The question was which of 14 films with (001) faces had an ionisation energy of 3.848 eV, within 0.200 eV. We calculated the ionisation energy one candidate at a time, with LAK in VASP 6.6.1. The crystal structures had been relaxed with PBEsol before these calculations. Each candidate had a band gap from previous calculations. These values are listed below.

```json
[
  {"candidate": "LiCl(001)", "crystal structure": "rock salt", "film": "7.7 Å", "band gap (eV)": 6.679},
  {"candidate": "SnS2(001)", "crystal structure": "Fd-3m", "film": "10.4 Å", "band gap (eV)": 1.398},
  {"candidate": "TiGe2O6(001)", "crystal structure": "C2", "film": "5.8 Å", "band gap (eV)": 3.185},
  {"candidate": "YInN2(001)", "crystal structure": "I4_1/amd", "film": "11.6 Å", "band gap (eV)": 0.469},
  {"candidate": "ScAlN2(001)", "crystal structure": "I4_1/amd", "film": "8.4 Å", "band gap (eV)": 2.030},
  {"candidate": "BaSeS3(001)", "crystal structure": "P2_1/m", "film": "13.6 Å", "band gap (eV)": 1.606},
  {"candidate": "MgWO4(001)", "crystal structure": "P2/c", "film": "4.9 Å", "band gap (eV)": 5.011},
  {"candidate": "CsSbO2(001)", "crystal structure": "C2/c", "film": "9.4 Å", "band gap (eV)": 2.772},
  {"candidate": "NaMgAs(001)", "crystal structure": "P4/nmm", "film": "14.2 Å", "band gap (eV)": 1.695},
  {"candidate": "RbCl(001)", "crystal structure": "rock salt", "film": "19.6 Å", "band gap (eV)": 5.414},
  {"candidate": "SiO2(001)", "crystal structure": "rutile", "film": "9.4 Å", "band gap (eV)": 3.335},
  {"candidate": "LiAlO2(001)", "crystal structure": "P4_12_12", "film": "7.8 Å", "band gap (eV)": 4.343},
  {"candidate": "ZrO2(001)", "crystal structure": "P4_2/mnm", "film": "8.1 Å", "band gap (eV)": 3.586},
  {"candidate": "BiAsO4(001)", "crystal structure": "I4_1/a", "film": "11.6 Å", "band gap (eV)": 3.276}
]
```

We relied on a trend seen in films with (001) faces. Where the band gap was larger, the ionisation energy was mostly higher too. The next candidate was picked on that basis.

First came LiAlO2(001). Its ionisation energy was 6.668 eV.

Too high. The next candidate needed a smaller band gap. BaSeS3(001) had 1.606 eV and gave 5.258 eV.

This was too high. We picked YInN2(001), with a smaller band gap of 0.469 eV. The result was 3.857 eV.

This was the one. It met the target of 3.848 eV, and the search ended after three runs.